## Finding the biaxial strain in the (0001) plane at which TaMn6Al3As3 (P-6m2) reaches a target mean nearest-neighbour distance

At which biaxial strain in the (0001) plane does the mean nearest-neighbour distance of TaMn6Al3As3 (P-6m2) reach 2.4903 Å, within 0.0020 Å? We answer this with MACE-MPA-0 calculations in MACE 0.3.16. The choice is limited to -3.6, -2.4, -1.2 and 0 %. A run at a setting in between is not possible.

The first setting is 0 %. It gives 2.5291 Å. The last run gives a value that is too high. The next setting follows from the fact that stretching a crystal usually moves its atoms apart. It is -2.4 %, and it gives 2.5047 Å.

Fit a straight line to the last two points. It predicts the target at about -3.8 %. So we try -3.6 %, which gives 2.4892 Å. The value matches 2.4903 Å within the tolerance, and no further run is needed.